We're looking among 9 crystals of space group I4mm for one with a formation energy of -0.6645 eV/atom, to within 0.1000 eV/atom. We work through them one by one, using MACE-MPA-0 in MACE 0.3.16.

The table below collects the mean nearest-neighbour distance of the candidates, as found in earlier calculations.

```
candidate       mean nearest-neighbour distance (Å)
BaSr3Ta2In2O12                               2.1764
CoPdPt2Si2Ge2                                2.4346
BaPdSiGe2                                    2.7231
Sc4In2BN7                                    1.9987
Pb5Te2SeS2                                   2.9704
CoPt3Si4                                     2.3974
Au6Pt6WMo3                                   2.7996
Sr3HfSnO7                                    2.1909
TiTaNbC3                                     2.1932
```

Here's a helpful pattern: among crystals of space group I4mm, the mean nearest-neighbour distance and the formation energy tend to rise together. A larger mean nearest-neighbour distance mostly means a higher formation energy.

The first candidate is CoPdPt2Si2Ge2, which gives -0.3602 eV/atom.

The value being too high, the search turns to CoPt3Si4, which has a smaller mean nearest-neighbour distance (2.3974 Å). Its calculated value is -0.5395 eV/atom.

Since the result is above the target, we pick TiTaNbC3 with its smaller mean nearest-neighbour distance of 2.1932 Å. That gives -0.7287 eV/atom.

That matches the target of -0.6645 eV/atom within the tolerance, so this crystal is the one we wanted.